Search among crystals of space group C2/m that contain oxygen for a target transverse speed of sound

The transverse speed of sound of 9 crystals of space group C2/m that contain oxygen is calculated one candidate at a time, with SevenNet-l3i5 in SevenNet 0.13.0, until one reaches 3.503 km/s within 0.060 km/s.

The table gives the mean nearest-neighbour distance of every candidate from earlier calculations.

```
candidate   mean nearest-neighbour distance (Å)
Ca4AgAuO6                                  2.23
Sr2BiSbO6                                  2.16
ScInCu2O4                                  1.93
K8NbGaO8                                   2.23
Na8NbGaO8                                  2.09
Rb8NbGaO8                                  2.29
LaYSi2O7                                   1.77
Ca2SnTeO6                                  2.15
Li2Al3CuO6                                 1.91
```

The choice is guided by earlier results for crystals of space group C2/m that contain oxygen: a larger mean nearest-neighbour distance usually comes with a lower transverse speed of sound.

First candidate: Sr2BiSbO6. Its transverse speed of sound comes out as 2.527 km/s. The result lies below the target, so Li2Al3CuO6 is tried next, as its mean nearest-neighbour distance is smaller (1.91 Å). It gives 3.502 km/s. That is close enough to the target, and this crystal is the one looked for.